The question is which of 9 crystals of three elements has a mean nearest-neighbour distance within 0.03 Å of 2.59 Å. r2SCAN calculations in VASP are done for one candidate at a time. The following table gives the known mean atomic mass of every candidate.

| candidate | structure | mean atomic mass (u) |
|---|---|---|
| CaGeO3 | R-3c | 32 |
| Al3B4N7 | R3m | 16 |
| Mg3PN | Pm-3m | 24 |
| Ge4Se3S | P4/mmm | 70 |
| AlCu6Sn | P-6m2 | 66 |
| Ga4As3P | Pmm2 | 67 |
| V6Bi3Sb | R3m | 105 |
| Ga2TeSe2 | P1 | 85 |
| NbCu6Mo | P4/mmm | 71 |

For crystals of three elements, earlier results indicate that the mean nearest-neighbour distance is mostly larger when the mean atomic mass is higher. This rule guided the next choice.

The search begins with Mg3PN, which gives 2.24 Å.

Too low a value calls for a higher mean atomic mass. The next candidate, AlCu6Sn with 66 u, gives 2.58 Å.

The search ends here, as this crystal fits the target. In total, two runs were made.